The task is to find, among 12 crystals that contain calcium, one with a refractive index of 2.066 ± 0.040. Candidates are calculated one after another with PBEsol in VASP. The table below summarises the band gap for each candidate, taken from earlier calculations.

\begin{tabular}{lr}
\hline
candidate & band gap (eV) \\
\hline
CaMg2P2 (P-3m1) & 1.3 \\
Ca2TiSnO6 (R3) & 3.2 \\
Ca2MgS3 (P-3m1) & 2.3 \\
Na3CaBiSe4 (P-43m) & 1.9 \\
Sr2CaMoO6 (I4/m) & 2.3 \\
CaZrF6 (Fm-3m) & 7.0 \\
Ca3CdO4 (Cmmm) & 2.6 \\
SrCaC2O6 (R-3) & 4.9 \\
K2CaMgF6 (Fm-3m) & 6.7 \\
SrCaTaGaO6 (I-4) & 4.2 \\
CaMg2S3 (P-3m1) & 2.6 \\
CaAlPO (P6\_3mc) & 2.2 \\
\hline
\end{tabular}

In earlier results for crystals that contain calcium, those with a larger band gap mostly had a lower refractive index. This trend is used to decide which candidate to try next.

We start with Ca2MgS3. Its refractive index comes out as 2.317. The value is too high. We move to a larger band gap and take Ca2TiSnO6 (3.2 eV), which gives 2.102. With this the search is complete. This crystal meets the target of 2.066 within the tolerance.